### Selecting a crystal with a target density of states near the Fermi level from crystals that contain tantalum

From 10 crystals that contain tantalum, a crystal with a density of states near the Fermi level of 0.239 states/eV per atom, within 0.020 states/eV per atom, was sought. Each candidate was calculated individually with r2SCAN in the unnamed plane-wave code.

Values of the volume per atom from earlier calculations are given for all candidates in the table that follows.

<table>
<tr><th>candidate</th><th>structure</th><th>volume per atom (Å³)</th></tr>
<tr><td>Zr2TaNbN4</td><td>P-6m2</td><td>11.26</td></tr>
<tr><td>TaMo3N4</td><td>P-6m2</td><td>10.19</td></tr>
<tr><td>TaGe</td><td>rock salt</td><td>17.86</td></tr>
<tr><td>TaNb3N4</td><td>R-3m</td><td>10.71</td></tr>
<tr><td>TiTa2Si6</td><td>C222</td><td>14.26</td></tr>
<tr><td>Ti2TaW</td><td>Heusler</td><td>16.55</td></tr>
<tr><td>Ta2Ni3</td><td>P4/nmm</td><td>13.45</td></tr>
<tr><td>TaMo7</td><td>P4/mmm</td><td>15.89</td></tr>
<tr><td>SrTaNiAs2</td><td>I-4m2</td><td>20.70</td></tr>
<tr><td>Ta3AlRu2</td><td>P4/mmm</td><td>16.23</td></tr>
</table>

For crystals that contain tantalum, previous results indicated that a larger volume per atom was mostly accompanied by a higher density of states near the Fermi level. This trend was used to choose the next candidate.

For TaMo7, the first crystal calculated, the result was 0.486 states/eV per atom. The value was above the target. A crystal with a smaller volume per atom, TiTa2Si6 at 14.26 Å³, was calculated next and yielded 0.228 states/eV per atom. This crystal met the requirement, and the search ended after two runs.